### Selecting from crystals that contain arsenic by transverse speed of sound

Target: a transverse speed of sound of 2.226 km/s within 0.080 km/s, among 10 crystals that contain arsenic. Each candidate is calculated in turn with SevenNet-0 in SevenNet 0.13.0.

Each candidate with its mean atomic mass, known beforehand:

\begin{tabular}{lr}
\hline
candidate & mean atomic mass (u) \\
\hline
LuAsS4 (I4\_1/amd) & 63.02 \\
Ga5SbAs2P2 (R3m) & 68.22 \\
Al2AsP (P-4m2) & 39.96 \\
Al2In3As5 (Imm2) & 77.30 \\
Al3As2P (Imm2) & 43.63 \\
In4BiAs3 (P-43m) & 111.63 \\
Al2AsP (P3m1) & 39.96 \\
KAsO2 (R-3m) & 36.50 \\
Al3SbAsP (Cm) & 51.43 \\
Mg2CuAgAs2 (P-4m2) & 61.65 \\
\hline
\end{tabular}

The search is guided by earlier results for crystals that contain arsenic: where the mean atomic mass is higher, the transverse speed of sound is mostly lower.

For Al3As2P, the first candidate, transverse speed of sound is 3.396 km/s.

The value is above the target, so the next candidate has a higher mean atomic mass. This is Al2In3As5 (77.30 u), which gives 2.158 km/s.

Close enough to 2.226 km/s, so this is the crystal sought.